**Finding the share of S replaced by Se that gives Zr3HfS8 (C222) its desired density**

Calculations with r2SCAN, performed in VASP 6.6.1, are used to locate the share of S replaced by Se at which Zr3HfS8 (C222) has a density of 4.890 g/cm³, within 0.070 g/cm³. Calculations are available only at the following settings: 0, 25, 50, 87.5 and 100 %.

The first run, at 0 %, gives 4.105 g/cm³. With the extreme setting of the first run giving too low a result, every remaining candidate lay on a single side of it. Of these, 25 % was tried next, and the calculation returned 4.515 g/cm³.

A linear estimate from the two most recent results points to roughly 48 %. The closest setting that can be used is 50 %, and it yields 4.902 g/cm³. That is close enough to the target of 4.890 g/cm³, so the search stops after three runs.